For HfPtSi (half-Heusler), the thickness of a film with (110) faces was sought at which the mean nearest-neighbour distance equalled 2.548 Å to within 0.001 Å. The mean nearest-neighbour distance was calculated with PBE using VASP 6.6.1. Runs were possible only at the following settings: 4.3, 6.5, 8.6 and 10.8 Å.

The initial setting was 10.8 Å, for which 2.563 Å was obtained. Because the opening run sat at an extreme of the range and its result exceeded the target, the search continued from the one side left open. Setting 8.6 Å was tried next and yielded 2.548 Å. The target was reached at 8.6 Å, with a value of 2.548 Å. The search had taken two runs.